Among 11 films that contain yttrium, we search for an electron affinity of 1.8 eV, with a tolerance of 0.1 eV. The electron affinity is calculated for one candidate after another, with PBEsol in Quantum ESPRESSO 7.5.

For each candidate, the band gap is already known from earlier calculations. The table shows these values.

```
candidate        crystal structure                    film  band gap (eV)
YTaO4(001)                    P2_1                  10.6 Å           2.56
Y2ScAlO6(11-20)                R-3                   5.5 Å           3.72
YScN2(11-20)                     –  8 Å, Sc at the surface           1.22
YScInN3(110)                  I4mm                   4.7 Å           0.61
YSc2InN4(100)                I-4m2                   9.3 Å           1.00
KYF4(11-20)                   R-3m                   4.0 Å           6.67
YN(110)                  rock salt                  10.3 Å           0.46
YTlBr4(010)                   Cmmm                  15.7 Å           2.79
YAuO2(10-10)              P6_3/mmc                   6.1 Å           2.79
YCoO3(11-20)                  R-3c                  10.7 Å           0.16
YIn2Cu3O6(010)                C2/m                  15.2 Å           0.83
```

The choice was guided by earlier results for films that contain yttrium. In that group, those with a larger band gap mostly have a smaller electron affinity.

Our first candidate is YScInN3(110), with a calculated electron affinity of 3.0 eV. The value is too high, so the next crystal needs a larger band gap. We try YTaO4(001) (2.56 eV) and get 1.0 eV. The last two results give a linear estimate of about 1.78 eV for the band gap. Among those left, YScN2(11-20) is nearest, at 1.22 eV. It gives 1.8 eV. This is within the tolerance of the target. So this is the crystal we were looking for.